At which strain along [0001] under uniaxial stress does the density of GaInP2 (P3m1) come to 4.456 g/cm³, within a tolerance of 0.004 g/cm³? Calculations with PET-OMat-S+D3(BJ), carried out in UPET, are used to answer this. Runs were possible at -1.6, -0.8, 0, +0.8 and +1.6 % only, and the discussion below is confined to these settings.

A first run is made at −1.6 %, yielding 4.518 g/cm³. At −0.8 %, the calculation gives 4.498 g/cm³. This setting was selected because the preceding value was too high and because stretching a crystal usually lowers its density. A linear estimate based on the last two runs places the target near +0.88 %. The closest setting that can be used is +0.8 %, and there the result is 4.458 g/cm³. The deviation from the target is within the tolerance. The search is accordingly complete after three runs.

For reference, the following table lists every run in the sequence in which it was performed.

<table>
<tr><th>strain (%)</th><th>density (g/cm³)</th></tr>
<tr><td>−1.6</td><td>4.518</td></tr>
<tr><td>−0.8</td><td>4.498</td></tr>
<tr><td>0.8</td><td>4.458</td></tr>
</table>